Which of 12 crystals that contain tellurium has a band gap of 0.83 eV, within 0.05 eV? The band gap is calculated for one candidate at a time, with PBEsol in GPAW. Earlier calculations report the formation energy for all candidates. The values are collected in the following table.

```
candidate,formation energy (eV/atom)
Ga5CuTe8 (P-42m),-0.2730
Mg2Cd2TeSeS2 (Pm),-0.8567
Mg5TeSe4 (I4/m),-1.1563
Cd3TeSeS (Imm2),-0.5065
Sc6CoTe2 (P-62m),-0.7168
BaLi3GaTe4 (P-43m),-0.6801
Zn3CdTe2Se2 (Cmm2),-0.4900
Zn3HgTeS3 (Cm),-0.5109
Hg2SnTe2Se (P-3m1),-0.1820
Zn2Cd2Te3S (Cm),-0.4320
GaCuTe2 (R3m),-0.2012
TeSe (zinc blende),0.4862
```

We choose candidates using a trend in earlier results for crystals that contain tellurium. In these, the band gap is mostly smaller when the formation energy is higher.

1. The first candidate is Zn3HgTeS3. Its band gap comes out at 0.00 eV.
2. This is too low, so the next candidate has a lower formation energy: Mg5TeSe4, with -1.1563 eV/atom. It gives 1.44 eV.
3. A linear estimate from the last two results gives a formation energy of about -0.8829 eV/atom. The closest remaining candidate is Mg2Cd2TeSeS2, at -0.8567 eV/atom. It gives 0.85 eV.

The result is close enough to the target of 0.83 eV. This crystal is the answer, found after three runs.